### Adjusting share of Pt replaced by Bi to reach a set distance to the site's neighbours for PtSe2 (sheet)

At which share of Pt replaced by Bi does the distance to the site's neighbours of PtSe2 (sheet) reach 2.536 Å, within 0.020 Å? This is answered with PBE calculations in GPAW 26.7.0. Calculations can be carried out only at the following settings: 0, 8.33, 14.29 and 25 %.

The search starts at 14.29 %, which gives 2.846 Å.

To find the direction, a second run is made at 8.33 %, because the first value is too high. The result is 2.844 Å.

Right direction, but not far enough yet. At 0 %, further along, the result is 2.529 Å.

This meets the target of 2.536 Å within the tolerance, and no further runs are needed after three runs.

Between the runs, interpolation puts the point of exactly 2.536 Å at about 0.19 %.